Among 10 crystals that contain silicon, one is sought whose minimum direct gap equals 2.10 eV to within 0.03 eV. Calculations with PBE0 in PySCF are made for a single candidate at a time. Each structure had already been relaxed with r2SCAN, and these calculations were performed on the resulting geometries.

For each candidate, the mean atomic mass is available in advance, as follows.

| candidate | structure | mean atomic mass (u) |
|---|---|---|
| SiGeO4 | Cmmm | 27 |
| Si7Sn | Amm2 | 39 |
| SiGe3 | P3m1 | 61 |
| SiGe2Sn | Cm | 73 |
| SiSn | P-6m2 | 73 |
| Si7Ge | P-43m | 34 |
| SiGe | P-6m2 | 50 |
| Si3Sn | P3m1 | 51 |
| Si3Ge | P-4m2 | 39 |
| SiGe3 | P-4m2 | 61 |

Among crystals that contain silicon, a higher mean atomic mass has mostly gone with a smaller minimum direct gap in earlier results. This trend is used to choose which candidate to try.

SiGe2Sn is taken first, and its minimum direct gap is 1.31 eV. Since the result is below the target, SiGe3 (P-4m2) is chosen next for its lower mean atomic mass of 61 u. Its result is 1.82 eV. A straight line through the two most recent results gives an estimated mean atomic mass of 54 u for the target. Si3Sn, whose mean atomic mass of 51 u is the nearest available, gives 1.39 eV. Contrary to expectation, Si3Sn takes the value further from the target, which shows that the mean atomic mass does not determine everything. The search goes on. With the value below the target, a candidate with a lower mean atomic mass is needed, and Si3Ge (39 u) gives 2.09 eV. This is the crystal that was sought, and the search ends here.